Among 11 crystals that contain magnesium, we look for an effective electron mass of 0.22 mₑ within 0.01 mₑ, calculating one candidate after another with SCAN in VASP 6.6.1. All crystals entered the calculations in structures previously relaxed with r2SCAN.

Known values of the band gap, from earlier calculations, are as follows:

```
candidate	band gap (eV)
MgPb2TeSe2 (I4/mmm)	0.635
MgHfAl2O6 (R32)	4.341
Mg7Te5SeS (Cm)	2.651
MgZn4O5 (I-4m2)	1.478
LaMgAlO4 (Aem2)	3.119
Mg2SeS (Cm)	3.566
Mg5Te4S (I-4m2)	2.733
MgZn2CdSi2O8 (C2)	3.107
Mg2PbS3 (P-3m1)	1.509
MgZn2HgTe4 (P-4m2)	0.937
MgSO4 (Cmcm)	6.554
```

For crystals that contain magnesium, earlier results link a larger band gap to a larger effective electron mass in most cases. Candidates are picked with this in mind.

The first result, for Mg2PbS3, is 0.42 mₑ. The result exceeds the target. We move to a smaller band gap and take MgPb2TeSe2 (0.635 eV), which yields 0.19 mₑ. A straight line through the last two results puts the target at a band gap of about 0.749 eV. Of the remaining candidates, MgZn2HgTe4 comes nearest (0.937 eV), and it gives 0.09 mₑ. Contrary to the rule of thumb, the result for MgZn2HgTe4 is further from the target. So the band gap does not fully determine the outcome. The search goes on. Since the value is below the target, we turn to MgZn4O5, with a larger band gap of 1.478 eV. It returns 0.23 mₑ. With this, the crystal that was looked for is found.